### Tuning the lattice parameter b of Al2GaPtRu2 (Cmmm) by pressure

The question is which pressure brings the lattice parameter b of Al2GaPtRu2 (Cmmm) to 12.5807 Å, within 0.0090 Å. It is answered with PET-OMat-S in UPET. Values are available at 0, 2.5, 5, 7.5 and 10 GPa. Other settings have no entries.

The search begins at 0 GPa, with a result of 12.7243 Å. The value so far is too high. Since pressure usually shortens the lattice parameters, the next run uses 2.5 GPa. It gives 12.6741 Å. Drawing a straight line through the last two results puts the target near 7.2 GPa. The closest setting we can use is 7.5 GPa. The result is 12.5821 Å. Result: 7.5 GPa, with 12.5821 Å. This meets the target. The search used three runs.